Target for MgZnO2 (R-3m): a static permittivity of 14.3, within 0.2. I vary the biaxial strain in the (0001) plane and calculate each setting with PBEsol in VASP. My calculations are restricted to -4.5, -3, -1.5 and 0 %, so the answer has to come from those runs.

At 0 % the first run gives 16.2. My first run was at one end of the range of settings, and its value came out too high. That leaves only settings on one side, so I ran −1.5 % next. It gives 14.9. The value moved toward the target without reaching it, so I continue to −3 % and get 13.9. Search finished with no setting inside the tolerance. −3 % and −1.5 % sit next to each other and their results enclose 14.3. The better of the two is −3 %, giving 13.9. A straight line through both results crosses 14.3 at about −2.4 %.